The task is to find a crystal with a minimum direct gap of 5.1 eV, within 0.1 eV. There are 13 crystals that contain tellurium to choose from. We calculate them one by one with PBE0@PBE in GPAW 26.7.0. We did not relax the structures again. They had been relaxed with PBE before. Each candidate's mean atomic mass is known in advance. It is listed below.

```
candidate           mean atomic mass (u)
Y2TeO2 (I4/mmm)                    67.48
Mg2Cd3Te4Se (Cm)                   97.52
Ge3TeSeS (Cm)                      76.09
W2TeO9 (Cmmm)                      53.27
TeO2 (P2_12_12_1)                  53.20
Mg2Zn2Te3Se (Pmm2)                 80.14
TlSbTe2 (R-3m)                    145.34
Rb2TeI6 (Fm-3m)                   117.77
Ge2SnTe2S (Cm)                     91.87
Sr2TeO (R-3m)                      79.71
CsNaTe (P4/nmm)                    94.50
MgCdTeS (R3m)                      74.09
Zn3Te2Se (P6_3mc)                  88.39
```

Among crystals that contain tellurium, a higher mean atomic mass mostly goes with a smaller minimum direct gap. Earlier results show this. It guides our choice.

Our first choice is TlSbTe2. The calculated minimum direct gap is 0.8 eV. This lies below the target. So we move to a lower mean atomic mass. W2TeO9 has 53.27 u and gives 3.7 eV. This is too low. So we pick a crystal with a lower mean atomic mass: TeO2, with 53.20 u. It gives 5.1 eV. This is the crystal we want. It took three runs to find it.